Problem: at which share of Ge replaced by Si does the lattice parameter c of Ge2N2O (Cmc2_1) reach 4.93 Å, within 0.01 Å? We answer this with PBEsol calculations in VASP. Calculations are available only at the following settings: 0, 25, 50, 75 and 100 %.

To start, we try 100 %, which gives 4.87 Å.

Our first choice was an extreme setting, and it produced a value that is too low. Only one side of the range is left to search. Running 75 % gives 4.93 Å. That value lies close enough to the target of 4.93 Å, and the search stops after two runs.